Locating a target minimum direct gap among crystals of three elements

A minimum direct gap of 0.93 eV, to within 0.03 eV, is the aim of a search among 9 crystals of three elements. Candidates are calculated one at a time with PBEsol in VASP. All calculations were performed on structures relaxed with PBE. Each candidate is listed below with its mean atomic mass, known in advance.

| candidate | structure | mean atomic mass (u) |
|---|---|---|
| Cu2SiO3 | Cmc2_1 | 33.9 |
| MgSiP2 | Pna2_1 | 28.6 |
| SrSnO3 | Imma | 50.9 |
| Si4PbC5 | R3m | 38.0 |
| TaVO5 | Pm | 44.6 |
| CaIn2Se4 | I-42m | 83.7 |
| K2SiF6 | Fm-3m | 24.5 |
| SiSn3O8 | P2/m | 42.7 |
| Al3GaP4 | P-43m | 34.3 |

Earlier results for crystals of three elements show that a higher mean atomic mass mostly goes with a smaller minimum direct gap. This is used to guide the choice.

1. A minimum direct gap of 1.85 eV is obtained for the first candidate, MgSiP2.
2. As the value is too high, Si4PbC5 is calculated next, its mean atomic mass being higher at 38.0 u. The result is 0.91 eV.

This crystal matches the target of 0.93 eV, and the search is stopped.